Runs with PBE in Quantum ESPRESSO 7.5 are used to find the pressure at which the volume per atom of SrNi2Ge2 (I4/mmm) equals 16.725 Å³ within 0.090 Å³. Calculations are available only at the following settings: 0, 3, 6 and 9 GPa.

At 9 GPa, the result is 16.524 Å³. The value so far is too low. Since pressure lowers the volume per atom, the next run moves to 3 GPa, which gives 17.493 Å³.

Since the target falls between the runs at 3 GPa and 9 GPa, we try 6 GPa, between them, and obtain 16.965 Å³. Between the neighbouring settings 6 GPa and 9 GPa the result passes the target value of 16.725 Å³, but neither lies within the tolerance. The best available setting is 9 GPa, which gives 16.524 Å³. Interpolating linearly puts the target at about 7.6 GPa.